The task is to find the pressure at which the density of HfSn3O8 (Pmmm) reaches 8.548 g/cm³, within 0.010 g/cm³. We answer it with PBEsol calculations in GPAW 26.7.0. Here the available settings are 0, 1.5, 3, 4.5 and 6 GPa, and results exist for no others.

The search opens with a run at 0 GPa, which gives 8.441 g/cm³. The result up to now is too low. It is known that pressure raises the density, so the setting should be changed in that sense, and we therefore try 3 GPa, obtaining 8.551 g/cm³. This meets the target of 8.548 g/cm³ within the tolerance, which ends the search. An interpolation between the runs puts exactly 8.548 g/cm³ at roughly 2.92 GPa.